The aim is the share of S replaced by Cl at which HgS (zinc blende) has a lattice parameter a of 5.9755 Å, to within 0.0050 Å. Calculations use HSE06 in VASP. The available settings are 0, 3.7, 6.25 and 12.5 %. No other setting can be run.

The first run, at 0 %, gives 5.9219 Å. The opening run, at the extreme setting, gave a value below the target. That leaves settings on a single side, and 6.25 % came next, with a result of 5.9739 Å. This is within the tolerance. The search is complete after two runs.